The target is a mean nearest-neighbour distance of 2.1770 Å for LuScO3 (P3m1), with a tolerance of 0.0004 Å. The setting varied is biaxial strain in the (0001) plane, and each point is calculated with PBE in SIESTA. Calculations are available only at 0, +0.8, +1.6 and +2.4 %.

A first calculation at 0 % returns 2.1654 Å. The search moves to +1.6 %, because the value is too low and stretching a crystal usually moves its atoms apart. The result there is 2.1771 Å. With the result this close to 2.1770 Å, within the tolerance, no further runs are needed. The search took two runs.